Among 10 crystals that contain zinc, a crystal is sought whose transverse speed of sound equals 2.154 km/s, within 0.080 km/s. Each candidate is calculated in turn with PBEsol in VASP. Each candidate's volume per atom, from earlier calculations, appears in the table below.

<table>
<tr><th>candidate</th><th>structure</th><th>volume per atom (Å³)</th></tr>
<tr><td>ZrZn2In</td><td>P4/mmm</td><td>17.7</td></tr>
<tr><td>Zn3CdSe3S</td><td>R3m</td><td>22.9</td></tr>
<tr><td>ZnAl2Se4</td><td>I-4</td><td>23.6</td></tr>
<tr><td>Mg3ZnS2O2</td><td>Cmmm</td><td>13.7</td></tr>
<tr><td>ZnCu2GeTe4</td><td>I-42m</td><td>26.6</td></tr>
<tr><td>ZnCdTe2</td><td>R3m</td><td>31.0</td></tr>
<tr><td>Zn2HgSe2S</td><td>Imm2</td><td>23.3</td></tr>
<tr><td>ZnSiO3</td><td>R32</td><td>8.9</td></tr>
<tr><td>Sr3ZnO4</td><td>Pm-3m</td><td>15.4</td></tr>
<tr><td>Mg2Zn2CdO5</td><td>Imm2</td><td>12.7</td></tr>
</table>

Among crystals that contain zinc, a larger volume per atom has mostly gone with a lower transverse speed of sound in earlier results. The choice of candidate follows this.

As a starting point, ZnCdTe2 is calculated, giving a transverse speed of sound of 1.753 km/s. Too low a result leads to ZnCu2GeTe4, a candidate with a smaller volume per atom (26.6 Å³). The calculation gives 1.982 km/s. According to a linear estimate from the last two results, the target corresponds to a volume per atom of about 23.3 Å³. The nearest remaining candidate is Zn2HgSe2S, at 23.3 Å³, which yields 1.948 km/s. The rule of thumb fails for Zn2HgSe2S, whose result moved away from the target, indicating that the volume per atom does not account for everything. More candidates follow. Because the last result is too low, Zn3CdSe3S is chosen next for its smaller volume per atom, 22.9 Å³. It yields 2.183 km/s. That crystal meets the target of 2.154 km/s, and the search stops here.